### Finding a given effective electron mass among crystals of space group P3m1 that contain oxygen

Which of 14 crystals of space group P3m1 that contain oxygen comes to an effective electron mass of 0.42 mₑ, give or take 0.04 mₑ? To find out, PBEsol calculations in Quantum ESPRESSO are run for one candidate at a time.

The following table gives, for each candidate, the minimum direct gap obtained in earlier calculations.

```
candidate  minimum direct gap (eV)
Si3GeO8                       4.78
YScO3                         4.04
ZrHfGeO6                      2.29
ZrHfTiO6                      2.04
LaScO3                        3.78
CaMgZnO3                      1.83
CaZn5O6                       0.84
YSc3Al2O9                     3.22
LaInO3                        1.60
Zn3BeO4                       1.26
MgZnGeO3                      1.03
CdSn3O4                       0.71
Mg4SiGeO8                     3.93
Ti2SiPbO8                     1.61
```

For crystals of space group P3m1 that contain oxygen, earlier calculations indicate that where the minimum direct gap is larger, the effective electron mass is mostly larger as well. This trend steers the search.

Starting with LaScO3, the calculation gives 1.01 mₑ. The value is too high, which points to a smaller minimum direct gap. The next choice, ZrHfTiO6 at 2.04 eV, yields 1.74 mₑ. The result for ZrHfTiO6 moved away from the target, against the rule of thumb, so the minimum direct gap is clearly not all that counts. The search continues nonetheless. As the result is too high, the search moves to a smaller minimum direct gap and takes CdSn3O4 (0.71 eV), which comes out at 0.41 mₑ. The result lies within the allowed deviation from the target, and this crystal ends the search.